Here the aim is to find, among 12 crystals of two elements, one with a minimum direct gap of 6.2 eV, within 0.2 eV. The calculations use PBEsol+D3(BJ) in GPAW and cover one candidate at a time. The crystal structures had been relaxed with r2SCAN before these calculations. The table lists each candidate with its mean atomic mass, which is already known.

| candidate | structure | mean atomic mass (u) |
|---|---|---|
| TeO3 | R-3c | 43.9 |
| MgSe | P4_2/mnm | 51.6 |
| MgTe | rock salt | 76.0 |
| ZnS | P6_3mc | 48.7 |
| AuCl | I4_1/amd | 116.2 |
| SiO2 | P3_221 | 20.0 |
| AlN | rock salt | 20.5 |
| In2Se3 | P6_1 | 93.3 |
| AlN | P6_3/mmc | 20.5 |
| SnSe2 | C222_1 | 92.2 |
| SiSe2 | C222_1 | 62.0 |
| CdS | P6_3mc | 72.2 |

Among crystals of two elements, the mean atomic mass and the minimum direct gap mostly move in opposite directions. So a higher mean atomic mass points to a smaller minimum direct gap. This guides the next choice.

1. The search starts with MgTe. It gives 2.1 eV.
2. Since this is too low, SiO2 is chosen next. Its mean atomic mass, 20.0 u, is lower. It gives 6.2 eV.

SiO2 gives 6.2 eV, which meets the target.